### Share of Ti replaced by Hf needed for a given lattice parameter a in Ti4AlRu5 (P4/mmm)

We look for the share of Ti replaced by Hf that brings the lattice parameter a of Ti4AlRu5 (P4/mmm) to 3.0594 Å, within 0.0020 Å, using r2SCAN calculations in the unnamed code. The accessible settings are limited to 0, 5, 12.5 and 25 %.

At 0 % the first run gives 3.0563 Å. An extreme setting was tried first, and its value is too low. The search therefore moves to the remaining side, starting with 12.5 %, which yields 3.0743 Å. The target lies between the results at 0 % and 12.5 %, so the next run is at 5 %. It gives 3.0638 Å. The target 3.0594 Å lies between the results of the neighbouring settings 0 % and 5 %, yet both miss the tolerance. Closest: 0 %, giving 3.0563 Å. Linear interpolation puts the target at about 2.1 %.